# Finding the strain along [010] under uniaxial stress at which W2SeS3 (Cm) has the desired volume per atom

At what strain along [010] under uniaxial stress does the volume per atom of W2SeS3 (Cm) reach 17.24 Å³, within 0.01 Å³? This is determined by calculations with GFN1-xTB in tblite 0.8.0. Calculations are possible at -1.5, -1, -0.5 and 0 % and at no other settings.

The initial run at -1.5 % gives a value of 17.12 Å³.

It is known that stretching a crystal usually gives it more volume. With the current value too low, this points to -0.5 % as the next setting, which gives 17.24 Å³. Since this is within the tolerance, the search is closed, having taken two runs in total.